Finding the biaxial strain in the (0001) plane at which NaAgBrCl (R3m) reaches a target in-plane stress

Target: an in-plane stress of 0.32 GPa (tolerance 0.06 GPa) for NaAgBrCl (R3m), to be reached by adjusting the biaxial strain in the (0001) plane. Method PBEsol, code VASP. Runs are possible at -1.5, -0.75, +0.75 and +1.5 % only.

Run 1, at −0.75 %: −0.33 GPa. The result so far is too low, and more stretching needs more tensile stress. This points to +1.5 %. Result: 0.63 GPa. From the last two runs, a linear estimate gives roughly +0.77 %. The closest setting that can be used is +0.75 %. It yields 0.32 GPa. This matches the target within tolerance. Three runs in total.